**Finding the shear strain between [11-20] and [1-100] that gives Si4Ge (R3m) a target band gap**

For Si4Ge (R3m), the shear strain between [11-20] and [1-100] giving a band gap of 0.478 eV within 0.010 eV is sought through PBE calculations in SIESTA. Geometry relaxation had been carried out with PBEsol before these calculations. Runs are available at 0, +1.12, +2.25 and +3.38 % and at no intermediate values.

The first run, at 0 %, gives 0.544 eV. Here the first setting, taken from one end of the range, gave too high a result. Consequently, the search moves to +1.12 %, which gives 0.472 eV. The result agrees with the target of 0.478 eV within the tolerance, and the search is complete.